For Al2O3 (C2/m), the aim was to find the biaxial strain in the (001) plane at which the minimum direct gap came to 4.745 eV, to within 0.030 eV. This was done by calculations with PBEsol, using Quantum ESPRESSO 7.5. Calculations could be performed at -1.6, -0.8, 0, +0.8 and +1.6 %, and at these settings alone.

A first run was made at 0 %. It gave 4.796 eV. The value was too high. Since one run alone did not indicate the direction, a second one followed at −1.6 %, giving 5.023 eV.

Since the last step had gone in the wrong direction, +0.8 %, on the other side, was taken next. It gave 4.658 eV. Neither of the neighbouring settings 0 % and +0.8 % gave a result within the tolerance, although the target of 4.745 eV lay between them. Of the two, 0 % was closer, with 4.796 eV. By a straight line between the results, the target corresponded to about +0.30 %.